### Finding the biaxial strain in the (010) plane that gives In2Ni3Bi2 (C2/m) the wanted mean nearest-neighbour distance

At which biaxial strain in the (010) plane does the mean nearest-neighbour distance of In2Ni3Bi2 (C2/m) come to 2.6615 Å, within 0.0006 Å? We answer this with calculations using MACE-MPA-0 in MACE. The settings available for the runs were -2.4, -1.2, 0, +1.2 and +2.4 %, and no others.

We start at 0 %, which gives 2.6560 Å. The value so far is too low. Since stretching a crystal usually moves its atoms apart, the next setting should lie on the side that corrects this, so we try +2.4 %, which gives 2.6619 Å. With this result inside the tolerance, we can stop the search.